### How the biaxial strain in the (010) plane controls the density of Fe2NiPt (Pmmm)

Calculations with PET-OMat-S in UPET 0.3.1 are used to find a biaxial strain in the (010) plane for Fe2NiPt (Pmmm). At that setting, the density should equal 11.69 g/cm³ within 0.02 g/cm³. Runs are possible at 0, +1.5, +3 and +4.5 %, and at no other setting.

The first run, at 0 %, gives 11.98 g/cm³.

So far the result is too high. It is known that stretching a crystal usually lowers its density. The search therefore moves to +3 %. The value there is 11.70 g/cm³.

This is within the tolerance. No further run is needed.